### Which biaxial strain in the (100) plane gives the wanted mean nearest-neighbour distance for MgZn2CdO4 (Pmm2)

At which biaxial strain in the (100) plane does the mean nearest-neighbour distance of MgZn2CdO4 (Pmm2) equal 1.9575 Å, within 0.0009 Å? Calculations with LDA in VASP settle it. The search is limited to -3, -2, -1 and 0 %. Runs cannot be made at any other setting.

The first run is at 0 %. It gives 1.9743 Å. The value so far is too high. It is known that stretching a crystal usually moves its atoms apart. The next setting is therefore -1 %. It gives 1.9675 Å. Right direction, too small a step. The search continues at -3 %. It gives 1.9569 Å. This is within the tolerance. The search ends. Interpolated between the runs, the value would be exactly 1.9575 Å at about -2.89 %.